For Ti5C2N3 (R-3m), the biaxial strain in the (0001) plane is sought that gives a volume per atom of 9.40 Å³ to within 0.02 Å³. Each setting is evaluated with PBEsol in VASP. Because the runs were restricted to -3, -2, -1 and 0 %, intermediate settings are not considered here.

A first calculation is made at -3 % and gives 9.14 Å³.

It is known that stretching a crystal usually gives it more volume. With the current value too low, the search therefore continues at -1 %, where the result is 9.41 Å³.

Since the target of 9.40 Å³ is met within the tolerance, the search stops here.